**Finding a target volume per atom for SiGe2Sn3 (Cm) by varying the strain along [100] under uniaxial stress**

Using GFN1-xTB in tblite, we calculate the volume per atom of SiGe2Sn3 (Cm) at several settings of the strain along [100] under uniaxial stress, looking for the one that gives 27.44 Å³ within 0.02 Å³. Runs are available at -3.6, -2.4, -1.2 and 0 % and at no other settings.

We start at -2.4 % and get 27.59 Å³.
Our current value is too high. Because stretching a crystal usually gives it more volume, the next run uses -3.6 %, and the result is 27.44 Å³.
This lies within the tolerance, so we are done.